To find a crystal among 10 crystals of four elements whose basal-plane lattice thermal conductivity at 300 K is 17 W/(m K), within 3 W/(m K), we run PBEsol calculations in VASP for one candidate at a time.

The table below lists the transverse speed of sound of each candidate, taken from earlier calculations.

| candidate | structure | transverse speed of sound (km/s) |
|---|---|---|
| MgAl2GeN4 | I-4 | 5.112 |
| YAl2InN4 | I-4 | 3.419 |
| Cu2HgGeTe4 | I-42m | 1.771 |
| ScAlGa2N4 | P-4m2 | 3.873 |
| MgCdC2O6 | R-3 | 3.453 |
| B3SbAsP | P3m1 | 4.770 |
| Ba2HfTiO6 | P4mm | 3.704 |
| InCd2AgSe4 | I-42m | 1.612 |
| CdAg2SiTe4 | I-42m | 1.605 |
| MgZnSeS | R3m | 2.448 |

The choice is guided by a trend seen in earlier results for crystals of four elements: a higher transverse speed of sound mostly comes with a higher basal-plane lattice thermal conductivity at 300 K.

Starting with ScAlGa2N4, we obtain 75 W/(m K). The value lies above the target, so the next candidate should have a lower transverse speed of sound. We choose MgZnSeS (2.448 km/s) and obtain 15 W/(m K). This crystal is the one we were looking for, found after two runs.